We want the strain along [100] under uniaxial stress at which Cs2TaAgS4 (Fddd) has a density of 4.42 g/cm³, to within 0.01 g/cm³. To find it we run PBEsol in VASP 6.6.1 at several settings. Only -1.5, 0, +1.5 and +3 % are available as settings for a run.

At 0 % the result is 4.49 g/cm³. Our last value was too high, and since stretching a crystal usually lowers its density, we know where to look next. The run at +3 % gives 4.43 g/cm³. That is close enough to 4.42 g/cm³ to count, so the search ends after two runs.